The question is which of 11 crystals of three elements has a minimum direct gap of 1.89 eV, within 0.10 eV. The minimum direct gap is calculated with HSE06 in VASP, one candidate at a time. Before these calculations, the structures had been relaxed with a different method, r2SCAN.

Here are the candidates with their mean atomic mass, which is known beforehand.

| candidate | structure | mean atomic mass (u) |
|---|---|---|
| Pb4Se3S | P-6m2 | 137.2 |
| Al3In2P5 | R3m | 46.5 |
| GaIn4As5 | Imm2 | 90.4 |
| IrSbTe | P2_13 | 147.2 |
| Cd8Te7Se | Pmm2 | 117.0 |
| Rb2TiCl6 | Fm-3m | 47.9 |
| Rb2SnF6 | Fm-3m | 44.8 |
| Cd4Se3S | P-43m | 89.8 |
| MgSnS3 | Cm | 47.8 |
| Ga8As5P3 | P2 | 64.1 |
| ZrHf3O8 | Cmmm | 62.9 |

Looking at earlier results for crystals of three elements, the ones with a higher mean atomic mass mostly show a smaller minimum direct gap, so the mean atomic mass serves as a guide in the choice. The calculation for Al3In2P5, the first candidate, gives 2.62 eV. To bring the value down, the next candidate needs a higher mean atomic mass. That is ZrHf3O8, with 62.9 u, which gives 5.13 eV. That goes against the rule of thumb: ZrHf3O8 is further from the target, so the mean atomic mass alone doesn't decide it. We are above the target, so I chose Pb4Se3S, which has a higher mean atomic mass (137.2 u). The calculation gives 1.72 eV. Too low. A lower mean atomic mass should help, so GaIn4As5 is next, with a mean atomic mass of 90.4 u, and it gives 0.49 eV. The result for GaIn4As5 moved away from the target. The mean atomic mass is a guide here, not the whole story. To bring the value up, the next candidate needs a lower mean atomic mass. That is Ga8As5P3, with 64.1 u, which gives 1.89 eV. So this crystal is the one, found after five runs.